## Setting the biaxial strain in its plane to reach a chosen ionisation energy in MnCu2Br6 (single layer)

This section looks at the ionisation energy of MnCu2Br6 (single layer). We look for the biaxial strain in its plane where it equals 6.040 eV, within 0.008 eV. All runs use LDA in GPAW 26.7.0. The structures used here come from an earlier relaxation with PBE. Only the following settings are possible for the runs: 0, +0.75, +1.5 and +3 %.

The first run is at 0 %. It gives 5.977 eV.
The search started at one end of the range, and the result was too low. That leaves only the settings on one side. I chose +0.75 % for the next run. The result was 6.002 eV.
The last two runs give a linear estimate of about +1.89 %. The nearest available setting is +1.5 %. It gives 6.026 eV.
The last step went the right way, but not far enough. So we go further, to +3 %. This gives 6.065 eV.
Between +1.5 % and +3 % there is no other setting. The target of 6.040 eV lies between their results, but neither is within the tolerance. The closest is +1.5 %, with 6.026 eV. A linear estimate gives about +2.04 %.

The next table shows every run in the order it was done.

```
strain (%)  ionisation energy (eV)
0                            5.977
0.75                         6.002
1.5                          6.026
3                            6.065
```